## Al2InAs2P (Imm2): choice of biaxial strain in the (010) plane for a target density

PET-MAD-S 1.6 calculations in UPET are used to find the biaxial strain in the (010) plane that gives Al2InAs2P (Imm2) a density of 4.00 g/cm³. A result within 0.01 g/cm³ counts as a match. The settings that can be computed are -2.4, -1.2, 0, +1.2 and +2.4 %.

The first run, at −2.4 %, gives 4.21 g/cm³. The value so far is too high. It is known that stretching a crystal usually lowers its density. The next setting is therefore −1.2 %. It gives 4.14 g/cm³. By a straight line through the last two results, the target lies at about +1.2 %. +1.2 % is the nearest setting that can be used. It gives 4.00 g/cm³. The search ends here, after three runs. The result is within the tolerance.